Determination of the biaxial strain in the (001) plane at which Mg3BN3 (P4/mmm) attains a prescribed isotopically pure lattice thermal conductivity at 300 K

The task is to find the biaxial strain in the (001) plane at which the isotopically pure lattice thermal conductivity at 300 K of Mg3BN3 (P4/mmm) reaches 26.3 W/(m K), within 0.5 W/(m K). This is answered by calculations with PBEsol in VASP. Only the settings -3, -2, -1 and 0 % are available for the runs.

Starting at -1 %, the calculation gives 19.8 W/(m K). The value is too low, and with only one run the direction is undetermined. The second run, at -3 %, gives 26.2 W/(m K). This meets the target: at -3 %, the result is 26.2 W/(m K), after two runs in total.